Pressure and the lattice parameter c of AgInTe2 (I-42d)

The task is to find the pressure at which the lattice parameter c of AgInTe2 (I-42d) reaches 12.7287 Å, within 0.0200 Å. PBEsol calculations in VASP 6.6.1 provide the answer. The setup permits calculations at 0, 1, 2, 3 and 4 GPa and at no other settings.

At 1 GPa, the first run yields 12.6820 Å. The current result is too low, and pressure usually shortens the lattice parameters. The search therefore tries 0 GPa next and obtains 12.7703 Å. The available settings do not include one that hits the target. Settings 0 GPa and 1 GPa are adjacent and their results enclose 12.7287 Å, but both miss the tolerance. Setting 0 GPa gives the closer value, 12.7703 Å. A straight line through the two results crosses the target at about 0.5 GPa.